**Tuning the density of Ga2In2As3P (Pmm2) by share of As replaced by Sb**

At which share of As replaced by Sb does the density of Ga2In2As3P (Pmm2) reach 5.087 g/cm³, within 0.010 g/cm³? We answer this with PBE calculations in VASP. The settings available for the runs are 0, 16.7, 50, 83.3 and 100 %, and no others.

The first run, at 0 %, gives 5.025 g/cm³. The value from the first run, made at the extreme setting, is too low. With only one direction left, we take 16.7 % next. The result is 5.061 g/cm³. This moved in the right direction, though not far enough. The next run is further on, at 50 %, and gives 5.133 g/cm³. No setting meets the tolerance. The target 5.087 g/cm³ falls between 16.7 % and 50 %, two neighbouring settings, and the closer of the two is 16.7 % at 5.061 g/cm³. Interpolating linearly between them gives about 29 %.

The runs described above are summarized below in the order they were performed.

| share replaced (%) | density (g/cm³) |
|---|---|
| 0 | 5.025 |
| 16.7 | 5.061 |
| 50 | 5.133 |